We search for the thickness of a film with (001) faces that brings the band gap of TiO2 (Pnma) to 2.688 eV, within 0.008 eV, using PBEsol calculations in GPAW. Only the settings 4.5, 9, 13.5 and 18.1 Å are accessible to the calculations.

The run at 4.5 Å comes first and gives 2.248 eV.

With the value of the first run too low at the extreme setting, the search can proceed in one direction only. It continues with 13.5 Å, giving 2.665 eV.

The step was too small. Going further, to 18.1 Å, gives 2.685 eV.

This lies within the tolerance, and the search is complete.